The task is to find the pressure at which AgNbO3 (cubic perovskite) has a density of 6.94 g/cm³. A deviation of 0.02 g/cm³ is allowed. Each run is a calculation with PBEsol, done in the unnamed code. The runs can be done at -2, -1, 0, 0.7, 1.5, 5, 7.5 and 10 GPa. No other settings are possible.

Start with 0 GPa. The calculation returns 6.70 g/cm³. The value so far is too low. We know that pressure raises the density. So the next setting is 7.5 GPa, on the side this points to. It gives 6.93 g/cm³. This is within the tolerance, so the search ends.